# Finding the biaxial strain in the (0001) plane at which HfWTe2S2 (P-6m2) reaches a chosen volume per atom

For HfWTe2S2 (P-6m2), we look for the biaxial strain in the (0001) plane that brings the volume per atom to 23.593 Å³, allowing a tolerance of 0.030 Å³. Each run is a calculation with rev-vdW-DF2 in VASP. It is worth stating the constraint explicitly: the only settings available for runs are -1, -0.5, 0, +0.5 and +1 %.

A first run at +1 % yields 23.742 Å³. The value so far is too high. Since stretching a crystal usually gives it more volume, the next setting should lie on the side this indicates, and so we take 0 %, which gives 23.399 Å³. From a linear estimate based on the last two runs, the target should lie near +0.57 %. The run at +0.5 %, as close as the settings allow, gives 23.572 Å³. That meets the tolerance, and we can stop after three runs.